The question was at which share of Ge replaced by Si the lattice parameter b of Co3NiGe2 (Pm) reached 3.798 Å, within 0.004 Å. We answered it with MACE-MPA-0 calculations in MACE. Runs were possible only at 0, 25, 50, 75 and 100 %.

At 25 %, the first run gave 3.785 Å. This was too low. With one run only, the direction was unknown. A run at 75 % gave 3.734 Å. We had gone the wrong way. We turned back and ran at 0 %. It gave 3.807 Å. No setting met the tolerance. The target of 3.798 Å lay between the results of two neighbouring settings, 0 % and 25 %. Of the two, 0 % came closer, with 3.807 Å. Joining the two results by a straight line gave about 10 % for the target.